## Selection of a crystal with a prescribed minimum direct gap from crystals of space group I-4m2 that contain selenium

This record addresses the following question: which of 10 crystals of space group I-4m2 that contain selenium has a minimum direct gap of 2.58 eV, within 0.09 eV? The minimum direct gap is calculated for one candidate at a time with mBJ in VASP 6.6.1. The crystal structures were relaxed beforehand with PBEsol.

For every candidate, the mean atomic mass is available in advance, as shown here.

```
candidate  mean atomic mass (u)
Zn3Te2Se                  88.39
MgZn2Se2S                 57.51
Cd2HgSe3                 110.39
Zn4CdSe5                  76.88
Cd3Hg2Se5                113.33
Y2TeSe2                   92.67
Zn2CdSe2S                 72.20
Zn2HgSe2S                 86.89
ZnCd2Se3                  87.85
Zn3SeS2                   56.54
```

Among crystals of space group I-4m2 that contain selenium, a higher mean atomic mass has mostly gone with a smaller minimum direct gap in earlier results, and the search uses this as a guide.

The first candidate is ZnCd2Se3, with a minimum direct gap of 2.12 eV.

This result is too low. A crystal with a lower mean atomic mass is therefore next. This is Zn4CdSe5, with a mean atomic mass of 76.88 u. It gives 2.56 eV.

With this result the target of 2.58 eV is met within the tolerance, and this crystal is therefore the answer.